Using the unnamed code at the HSE06 level, we searched for the share of Ge replaced by Ti giving Ge2N2O (Cmc2_1) a maximum zone-centre vibration frequency of 912.19 cm⁻¹, within 0.60 cm⁻¹. Calculations can only be run at the following settings: 25, 50, 75 and 100 %.

We started at 50 %, which gives 914.01 cm⁻¹. That is too high, and one run does not show which way to go, so we tried 100 % next, which gives 900.26 cm⁻¹. The target is enclosed by 50 % and 100 %. A run at 75 %, between them, yields 912.43 cm⁻¹. Close enough to 912.19 cm⁻¹, so the search is complete. For exactly 912.19 cm⁻¹, interpolation between the runs suggests about 75.5 %.